Which thickness of a film with (110) faces gives AlP (zinc blende) a band gap of 1.335 eV, within 0.050 eV? Runs with PBEsol in Quantum ESPRESSO are used to find it. Runs are available only at 3.9, 7.7, 11.6 and 15.5 Å.

The first run, at 11.6 Å, gives 1.145 eV.

This is too low. One run does not show which way to go, so a second run is made at 3.9 Å. It gives 2.192 eV.

The runs at 3.9 Å and 11.6 Å lie on either side of the target. The next setting, 7.7 Å, lies between them. The result is 1.309 eV.

The search finished after three runs. The last result is within the tolerance.